## Finding the biaxial strain in the (111) plane at which LiZnP (half-Heusler) reaches a given volume per atom

For LiZnP (half-Heusler), the volume per atom depends on the biaxial strain in the (111) plane. Using SevenNet-l3i5 in SevenNet 0.13.0, we search for the biaxial strain in the (111) plane that gives 15.25 Å³, within 0.03 Å³. Consider only -3, -2, -1 and 0 %, since runs at any other setting are not possible here.

Start with 0 %. The result is 15.94 Å³. The value so far is too high. Since stretching a crystal usually gives it more volume, the next setting is −2 %. It gives 15.47 Å³. A straight line through the last two runs reaches the target at about −2.9 %. The nearest available setting is −3 %, which gives 15.24 Å³. Since this agrees with the target 15.25 Å³ within the tolerance, the search stops here.